Search over strain along [100] under uniaxial stress for a set volume per atom in KAgTe (P4/nmm)

At what strain along [100] under uniaxial stress does the volume per atom of KAgTe (P4/nmm) reach 29.54 Å³, within 0.01 Å³? Calculations with PET-MAD-S 1.6+D3(BJ) in UPET 0.3.1 answer this. Calculations can be run at 0, +0.5, +1 and +1.5 % and at no other settings.

The search starts at 0 %. The result there is 29.32 Å³. The last result was too low. The choice of the next setting follows from the fact that stretching a crystal usually gives it more volume. That setting is +1 %. It yields 29.46 Å³. The last two points, joined by a straight line, meet the target at about +1.57 %. The closest setting on offer is +1.5 %. There the value is 29.54 Å³. The result of 29.54 Å³ at +1.5 % meets the target of 29.54 Å³. In total the search needed three runs.